## Searching among crystals that contain germanium for a crystal with a given Fermi velocity

The task is to pick from 9 crystals that contain germanium one whose Fermi velocity is 3.045 ×10⁵ m/s, to within 0.300 ×10⁵ m/s. I run PBEsol calculations in SIESTA for one candidate after another. I took the crystal structures from earlier relaxations with r2SCAN. Known in advance is the mean atomic mass of each candidate, as follows.

| candidate | mean atomic mass (u) |
|---|---|
| Ti2SiGe (Cmmm) | 49.1 |
| Mn3Ge (Cu3Au type) | 59.4 |
| V2GeC (R3m) | 46.6 |
| NbGe2 (I4/mmm) | 79.4 |
| Ta2SiGe (Cmmm) | 115.7 |
| Mo2SiGe (Cmmm) | 73.2 |
| W2SiGe (Cmmm) | 117.1 |
| SiGe (NiAs type) | 50.4 |
| Au3Ge (Fm-3m) | 165.9 |

I choose using a trend from earlier results for crystals that contain germanium: where the mean atomic mass is higher, the Fermi velocity is mostly higher as well. For NbGe2, my first candidate, I obtain 6.844 ×10⁵ m/s. The value is too high, so the next candidate is V2GeC, with a lower mean atomic mass of 46.6 u. It yields 3.078 ×10⁵ m/s. That matches the target of 3.045 ×10⁵ m/s within the tolerance, so I stop here.